### Which of the crystals that contain gallium has the required bulk modulus

Given 12 crystals that contain gallium, we look for one whose bulk modulus equals 67.3 GPa within 7.0 GPa, calculating candidates one by one with SevenNet-l3i5+D3(BJ) in SevenNet.

Values of mean nearest-neighbour distance for the candidates, known from earlier calculations, are given in the table.

| candidate | structure | mean nearest-neighbour distance (Å) |
|---|---|---|
| AlGaB2N4 | Amm2 | 1.696 |
| Al2GaInN4 | P-42m | 1.944 |
| Al5GaN6 | P31m | 1.893 |
| GaIn3N4 | P-43m | 2.053 |
| Ga3InS4 | P3m1 | 2.390 |
| GaInSe2 | P6_3mc | 2.561 |
| AlGaCu2O4 | P-3m1 | 1.886 |
| AgGaS2 | I-42d | 2.351 |
| AlGa2InSb4 | Cm | 2.662 |
| ScGaIn4N6 | P3 | 2.066 |
| Al2GaB3N6 | Cm | 1.611 |
| GaIn5Sb5As | Cm | 2.732 |

Earlier results for crystals that contain gallium show that those with a larger mean nearest-neighbour distance mostly have a lower bulk modulus. This guides the choice of the next candidate. A first calculation, for Al5GaN6, yields a bulk modulus of 200.2 GPa. This result is too high. A crystal with a larger mean nearest-neighbour distance is tried next. That is GaInSe2, with a mean nearest-neighbour distance of 2.561 Å. It gives 31.2 GPa. A linear estimate based on the last two runs points to a mean nearest-neighbour distance of about 2.418 Å. Ga3InS4, at 2.390 Å, is the nearest remaining choice and gives 32.9 GPa. The result falls short of the target. We therefore choose AgGaS2, whose mean nearest-neighbour distance is smaller (2.351 Å), and obtain 67.5 GPa. This is the required crystal. The search took four runs.